We want to find the strain along [110] under uniaxial stress at which the Fermi velocity of MnCo2Pd (P4mm) reaches 3.09 ×10⁵ m/s, within 0.01 ×10⁵ m/s. To answer this, we run calculations with PBE in the unnamed plane-wave code. The calculations are possible at 0, +1, +2 and +3 % and at no other setting.

The search starts at +1 %, where the result is 3.03 ×10⁵ m/s. We are below the target but cannot yet tell which way to go, so we run at +2 % as well. This gives 2.95 ×10⁵ m/s. A linear estimate from the last two points puts the target at about +0.2 %. The closest setting available is 0 %, and it yields 3.09 ×10⁵ m/s. The search stops here, with three runs in total, because this value matches 3.09 ×10⁵ m/s closely enough.